Which of 8 crystals of space group P6_3/mmc that contain carbon has a volume per atom of 9.78 Å³, within 0.20 Å³? To answer this, candidates are calculated one after another using PBE in VASP. Each candidate's mean atomic mass is known beforehand and is given in the table below.

| candidate | mean atomic mass (u) |
|---|---|
| Hf4AlC3 | 97.12 |
| Co2Rh3B2C2 | 52.47 |
| V2Al3C4 | 25.65 |
| Cr2GeC | 47.16 |
| ScTaC2 | 62.48 |
| TiNb2C | 61.42 |
| Zr3AlC2 | 54.11 |
| ScVC2 | 29.98 |

The choice is guided by earlier results for crystals of space group P6_3/mmc that contain carbon, in which a higher mean atomic mass usually accompanies a larger volume per atom. Starting with ScTaC2 gives a volume per atom of 11.77 Å³. Since the result is above the target, Co2Rh3B2C2 is chosen next for its lower mean atomic mass of 52.47 u. Its result is 9.86 Å³. This is the crystal that was sought, and the search ends here.